At what pressure does the volume per atom of VFeSb (half-Heusler) come to 15.60 Å³, to within 0.03 Å³? I looked for it with r2SCAN, run in VASP 6.6.1. At the moment the only settings I can compute are 0, 2, 4, 6 and 8 GPa.

At 0 GPa, the first result is 15.87 Å³. Right now the value is too high. Since pressure lowers the volume per atom, I moved to 4 GPa. The value there is 15.53 Å³. Since the target falls between 0 GPa and 4 GPa, I tried 2 GPa. That gives 15.70 Å³. No setting meets the tolerance. 2 GPa and 4 GPa are neighbours, and the target of 15.60 Å³ falls between their results. Both miss it by too much. The nearest is 4 GPa at 15.53 Å³. Interpolating linearly, the target would be reached near 3.2 GPa.